At which pressure does the lattice parameter a of K2NaBiF6 (P4/mmm) come to 4.453 Å, within a tolerance of 0.006 Å? To answer this, a series of PBEsol calculations was run in GPAW. Calculations are available only at 0, 1.5, 3 and 6 GPa, so the answer can be given only in terms of these settings.

Starting at 0 GPa, the first run returns 4.492 Å. The value obtained so far is too high, and since pressure usually shortens the lattice parameters, the next run was placed at 3 GPa, which gave 4.423 Å. A linear estimate based on the last two runs puts the target near 1.7 GPa. Since the closest setting available is 1.5 GPa, the run is made there, with a result of 4.456 Å. Since this agrees with the target of 4.453 Å within the tolerance, no further runs are needed.

The complete sequence of runs set out above is given in the table below, from the first calculation to the last.

| pressure (GPa) | a (Å) |
|---|---|
| 0 | 4.492 |
| 3 | 4.423 |
| 1.5 | 4.456 |